At which thickness of a film with (11-20) faces does the ionisation energy of GaAlAs2 (P3m1) come to 5.558 eV, within 0.030 eV? Calculations with HSE06@PBE in GPAW 26.7.0 answer this. All calculations start from structures that had already been relaxed with PBEsol. Runs are available only at the following settings: 4, 8, 12 and 16 Å.

At 4 Å, the starting point, the result is 6.051 eV.

Since the first value, taken at one end of the available settings, was too high, the remaining candidates all lie on a single side. Next comes 8 Å, and it gives 5.716 eV.

That moved in the right direction, though not far enough. The next run, at 16 Å, gives 5.471 eV.

The results at 8 Å and 16 Å bracket the target. A run at 12 Å, in between, gives 5.565 eV.

The result lies within the tolerance, and the search is finished.